**ZnHgS2 (P3m1) and the biaxial strain in the (11-20) plane needed for a target density**

At which biaxial strain in the (11-20) plane does the density of ZnHgS2 (P3m1) reach 5.89 g/cm³, within 0.01 g/cm³? Calculations with PET-OMat-S in UPET 0.3.1 answer this. Each candidate setting must come from this list: -1, 0, +1 and +2 %.

Starting at +2 %, we get 5.73 g/cm³. The value so far is too low. Since stretching a crystal usually lowers its density, the next run moves to +1 %, which gives 5.79 g/cm³. A straight line through the last two runs reaches the target at about -0.7 %. The nearest available setting is -1 %, and it gives 5.91 g/cm³. Since the runs at -1 % and +1 % bracket the target, the next one goes to 0 %, which yields 5.85 g/cm³. Neither -1 % nor 0 % hits the target within the tolerance, although these neighbouring settings bracket 5.89 g/cm³. The closest result belongs to -1 %, at 5.91 g/cm³. Drawing a straight line between the two gives an estimate of about -0.7 % for where the target lies.